Among 11 crystals of space group P-3m1, one with a maximum zone-centre phonon frequency without LO shift of 619.16 cm⁻¹ is wanted. Results within 20.00 cm⁻¹ count as a match. The maximum zone-centre phonon frequency without LO shift comes from PBEsol calculations in Quantum ESPRESSO, done for one candidate after another.

The mean atomic mass does not need to be calculated. The table lists it for every candidate.

```
candidate  mean atomic mass (u)
MgBe2As2                  38.43
SrMg2Sb2                  75.95
ZrMoN2                    53.80
SrCa2As2                  63.52
SrCa2Se3                  67.45
CsAu3Se2                 146.96
YSc2N3                    36.81
Hf2As2S                  107.78
CsRbI2                   118.04
VMoC2                     42.73
YAl2Si2                   39.81
```

The choice of candidate follows earlier results. For crystals of space group P-3m1, the maximum zone-centre phonon frequency without LO shift mostly falls as the mean atomic mass rises.

The first crystal to be calculated is YAl2Si2. It gives 382.37 cm⁻¹.

Since the value is too low, the search moves to a lower mean atomic mass. The next candidate is YSc2N3, with 36.81 u. It gives 613.40 cm⁻¹.

The result lies within the tolerance. This crystal is the answer, found after two runs.